Of 10 crystals of 5 elements, which reaches an effective electron mass of 0.360 mₑ (tolerance 0.020 mₑ)? Each candidate is calculated in turn with PBE in GPAW 26.7.0. Candidates and their band gap from prior calculations:

| candidate | band gap (eV) |
|---|---|
| Ga4Tl4TeSe6S (Amm2) | 0.6 |
| K8Ag2Au2Bi3Sb (Cm) | 1.0 |
| Mg2Sc2GaInC4 (I-42m) | 0.3 |
| NaLiNbSbS6 (R3) | 0.6 |
| Sc2GaInCd2C4 (I-42m) | 0.4 |
| Hf2PdPtSiGe (Pmm2) | 0.7 |
| BaZr2TiPb2O9 (P3m1) | 2.6 |
| ZrHfSiGeO8 (I-4m2) | 4.6 |
| Ba2NaLiPd2H6 (P-3m1) | 1.3 |
| Cs2LiSbI4Br2 (Pm) | 0.5 |

Guide for the search: in crystals of 5 elements, earlier results pair a larger band gap mostly with a larger effective electron mass.

1. For Ba2NaLiPd2H6, calculated first, the result is 0.458 mₑ.
2. Since the value is above the target, Hf2PdPtSiGe follows, with its smaller band gap of 0.7 eV. It gives 0.720 mₑ.
3. The result for Hf2PdPtSiGe moved away from the target, against the rule of thumb. The band gap is not all that counts. A smaller band gap should lower the result. Candidate Mg2Sc2GaInC4 (0.3 eV) gives 0.220 mₑ.
4. Straight-line estimate: band gap 0.4 eV. Next: Sc2GaInCd2C4, at 0.4 eV. Result 0.202 mₑ.
5. Sc2GaInCd2C4 does not follow the rule of thumb: its result is further from the target. Other factors besides the band gap play a part. Being below the target, this result points to a crystal with a larger band gap. Ga4Tl4TeSe6S, whose band gap is 0.6 eV, gives 0.359 mₑ.

This crystal meets the target within tolerance, found after five runs. End of search.